**Finding the biaxial strain in the (001) plane that gives InSe (C2/m) a chosen band gap**

Suppose we want the band gap of InSe (C2/m) to be 0.73 eV, within 0.01 eV. At which biaxial strain in the (001) plane does this happen? We find out through calculations with PBE+D3(BJ), run in VASP 6.6.1. Only -1.5, -1, -0.5 and 0 % are available as settings for the runs, and any answer must be chosen from among them.

We begin with a first run at 0 %, which gives 0.54 eV. Since the first run sat at the edge of the available settings and its value was too low, all remaining candidates lie on one side. Of these, -1 % comes next, and it gives 0.73 eV. This is close enough to 0.73 eV to count as a match, so no further runs are needed. In total we made two runs.